At which biaxial strain in the (0001) plane does the mean nearest-neighbour distance of LaIr3Si2 (P6/mmm) reach 2.5760 Å, within 0.0009 Å? This section answers the question with r2SCAN calculations in the unnamed plane-wave code. Calculations are available at -3, -2, -1 and 0 % and at no other settings.

As a starting point, we take 0 %. The result is 2.5832 Å.
At this point the value is too high. It is known that stretching a crystal usually moves its atoms apart, so the search moves to -1 %. The result there is 2.5765 Å.
This meets the tolerance, and the search finishes.